# Finding the right strain along [0001] under uniaxial stress for the bulk modulus of MgGeN2 (R-3m)

You wanted to know what strain along [0001] under uniaxial stress brings the bulk modulus of MgGeN2 (R-3m) to 186.95 GPa, give or take 0.80 GPa. I ran PBEsol calculations in Quantum ESPRESSO to find out. The calculations can only be run at -0.8, 0, +0.8 and +1.6 %.

I started at 0 %, which gave 197.72 GPa. That is above the target. To see which way the value moves, a second run was needed, and at -0.8 % it gave 203.12 GPa. A straight line through the last two runs reaches the target at about +1.60 %. The nearest available setting is +1.6 %, which gave 186.79 GPa. So +1.6 % does the job, giving 186.79 GPa against the target of 186.95 GPa, and it took three runs.